# Finding a target density among crystals that contain gold

We search 13 crystals that contain gold for a density of 13.980 g/cm³, within 0.300 g/cm³, calculating one candidate at a time with EAM in LAMMPS 22 Jul 2025. The table lists the mean atomic mass of each candidate, which we already know.

```
candidate,mean atomic mass (u)
Au6Pt6W3Mo (I4mm),187
CuAu (C2/m),130
FeCoAu (Pmm2),104
Au3Pb (Cu3Au type),200
Co3Au (Cu3Au type),93
Ag2Au (C2/c),138
Mg3Au8Pd (P-4m2),146
Au3Pt5 (I4/mmm),196
FeNi2Au (R-3m),93
Cu3Au (P-6m2),97
AgAu2 (P-3m1),167
CoCu3Au2 (P2/m),107
Ag2Au2Pt (P2/m),161
```

Earlier results on crystals that contain gold point to a trend: where the mean atomic mass is higher, the density is mostly higher. This trend guides the choice.

For AgAu2, our first candidate, the density is 16.458 g/cm³. Since the value lies above the target, we move to a lower mean atomic mass and take CuAu, at 130 u. It yields 14.846 g/cm³. We fit a straight line to the last two results and read off a mean atomic mass of about 110 u. Next is CoCu3Au2, whose mean atomic mass of 107 u is closest. It gives 13.192 g/cm³. After three runs, we stop the search. The rule and the results point to a mean atomic mass between 107 u and 130 u, and no candidate we have not yet tried lies in that window. CoCu3Au2 comes closest, with 13.192 g/cm³.